**How the share of C replaced by B was adjusted to set the lattice parameter a of MgCN2 (P6_3/mmc)**

In this example we wanted to know at which share of C replaced by B the lattice parameter a of MgCN2 (P6_3/mmc) reached 3.229 Å, within 0.001 Å. We answered this with N12 calculations in VASP. We restricted ourselves to 0, 5.56, 12.5 and 25 %, because no calculations could be carried out at any other setting.

The first run, at 12.5 %, gave 3.219 Å.

The value was below the target, but a single run did not show the direction to move in. We tried 5.56 % next and got 3.226 Å.

We drew a straight line through the last two results. It crossed the target at about 2.6 %, so we ran the nearest available setting, 0 %, and got 3.229 Å.

That was close enough, and the search ended here.